**Search for a given net spin moment per atom among crystals that contain oxygen**

Among 12 crystals that contain oxygen, one with a net spin moment per atom of 1.502 μB, within 0.050 μB, was sought. Candidates were calculated one after another with rSCAN, using VASP. The mean nearest-neighbour distance of each candidate, known from earlier calculations, was as follows.

| candidate | structure | mean nearest-neighbour distance (Å) |
|---|---|---|
| BiFeO3 | R3c | 2.0091 |
| V2Si2O7 | Fd-3m | 1.8154 |
| TiSbO3 | P4mm | 1.9656 |
| Mn3WO6 | R-3 | 1.9676 |
| MgNi2O4 | I4_1/a | 1.8870 |
| CrAuO2 | R-3m | 2.0171 |
| FeSbO3 | P4mm | 1.9541 |
| NdO | rock salt | 2.5040 |
| SrCoO3 | cubic perovskite | 2.0531 |
| LiCoO2 | P4/mmm | 1.8806 |
| CoO | rock salt | 2.1004 |
| BaZrFe2O6 | P4/mmm | 2.0469 |

For crystals that contain oxygen, earlier results indicated that the net spin moment per atom was mostly larger where the mean nearest-neighbour distance was larger. This rule guided the search. First, FeSbO3 was taken, giving a net spin moment per atom of 1.001 μB. Since the value fell short of the target, the next candidate was CoO, with a larger mean nearest-neighbour distance of 2.1004 Å. Its result was 1.500 μB. The search ended here, since this was the crystal that had been sought.